Screening crystals of space group P3m1 that contain nitrogen by density

Which of 12 crystals of space group P3m1 that contain nitrogen has a density of 5.0 g/cm³, within 0.2 g/cm³? We calculate the density one candidate at a time with PBE in Quantum ESPRESSO 7.5.

Below, we list the mean atomic mass of each candidate, available before the search.

| candidate | mean atomic mass (u) |
|---|---|
| TaCrN2 | 65 |
| Al2GaAs2N | 48 |
| Al3PN2 | 23 |
| GaIn5N6 | 61 |
| ScGa2InN4 | 44 |
| Al3Ga2In3N8 | 42 |
| TaW5N6 | 99 |
| Zr3Hf2VN6 | 64 |
| Ti8V2C3N3 | 35 |
| ScInN2 | 47 |
| In3SbPN | 85 |
| Ga3In3As2N4 | 63 |

The search relies on earlier results for crystals of space group P3m1 that contain nitrogen, in which a higher mean atomic mass mostly comes with a higher density. For Zr3Hf2VN6, the first candidate, we get 9.3 g/cm³. To bring the value down, we take Ti8V2C3N3, a crystal with a lower mean atomic mass of 35 u. The result is 5.1 g/cm³. With this result the crystal matches 5.0 g/cm³, and the search stops after two runs.